Which strain along [0001] under uniaxial stress gives SiC (P3m1) the required transverse strain

We search for the strain along [0001] under uniaxial stress that brings the transverse strain of SiC (P3m1) to 0.21 % within 0.02 %, using PBEsol in VASP. The available runs cover -2, -1, +1 and +2 % and no settings in between.

Starting at +1 %, the result is -0.09 %.

The current result is too low, and a crystal that is stretched in one direction usually shrinks across it. The search therefore tries -2 % next and obtains 0.21 %.

The result lies within the tolerance, which ends the search after two runs.